Selection of a crystal with a specified longitudinal speed of sound from crystals of space group Cm

The aim was to identify, among 9 crystals of space group Cm, a crystal whose longitudinal speed of sound equals 3.93 km/s to within 0.10 km/s. Calculations at the PET-MAD-S 1.6 level were run with UPET 0.3.1 for one candidate at a time. From earlier calculations, the following values of volume per atom are available for the candidates.

| candidate | volume per atom (Å³) |
|---|---|
| Ti2VMoN4 | 9.449 |
| SiGe8Sn | 23.739 |
| AlGa5As3P2N | 19.590 |
| AlGaIn4P6 | 23.819 |
| Ta2Nb2N5 | 11.235 |
| Al4SbAsP2 | 23.202 |
| Y3ScGa2N6 | 14.963 |
| AlGaInP3 | 22.012 |
| Zn2Cd3TeSe4 | 27.399 |

In earlier results for crystals of space group Cm, candidates with a larger volume per atom mostly showed a lower longitudinal speed of sound. The search is directed accordingly.

1. The first candidate was AlGa5As3P2N, for which a longitudinal speed of sound of 5.57 km/s was obtained.
2. Since the last result was too high, a candidate with a larger volume per atom was taken. For Zn2Cd3TeSe4 (27.399 Å³), 3.69 km/s was obtained.
3. Since the last result was too low, a candidate with a smaller volume per atom was taken. For AlGaIn4P6 (23.819 Å³), 5.22 km/s was obtained.

The search was stopped after three runs. As follows from the results collected and the rule applied, the wanted crystal should have a volume per atom between 23.819 Å³ and 27.399 Å³. No candidate in this interval remains to be tried. Of the values obtained, 3.69 km/s for Zn2Cd3TeSe4 came closest to 3.93 km/s.